### Finding the biaxial strain in the (0001) plane that gives Al3Ir (P6_3/mmc) a chosen density

SevenNet-l3i5 calculations in SevenNet are used to find the biaxial strain in the (0001) plane at which the density of Al3Ir (P6_3/mmc) equals 7.46 g/cm³ to within 0.01 g/cm³. Runs are available at -4.5, -3, -1.5 and 0 % and at no other settings.

The search opens with a run at 0 %, which gives 7.27 g/cm³.

The value obtained so far is too low. Since stretching a crystal usually lowers its density, the next run uses -3 %, which gives 7.46 g/cm³. That is within the tolerance, and the search stops here, after two runs in total.